Target bulk modulus of Sb (R-3m) by varying the pressure

We searched for the pressure that brings the bulk modulus of Sb (R-3m) to 52.8 GPa within 1.0 GPa, using PBEsol in VASP. No setting other than 0, 0.5, 1 and 2 GPa can be run.

The first run, at 0 GPa, gives 44.6 GPa.
With the first run at an extreme setting and its value too low, the search can only continue to one side. 0.5 GPa gives 47.5 GPa.
A straight line through the last two runs reaches the target near 1.41 GPa. The nearest available setting, 1 GPa, gives 50.4 GPa.
The step helped but fell short. A run further on, at 2 GPa, gives 56.2 GPa.
No setting meets the target. 1 GPa and 2 GPa are neighbouring settings whose results bracket 52.8 GPa, but neither is within tolerance. The closest is 1 GPa, with 50.4 GPa, and a straight line between the two reaches the target at about 1.41 GPa.

The runs described above, in sequence:

```json
[
  {"pressure (GPa)": 0, "bulk modulus (GPa)": 44.6},
  {"pressure (GPa)": 0.5, "bulk modulus (GPa)": 47.5},
  {"pressure (GPa)": 1, "bulk modulus (GPa)": 50.4},
  {"pressure (GPa)": 2, "bulk modulus (GPa)": 56.2}
]
```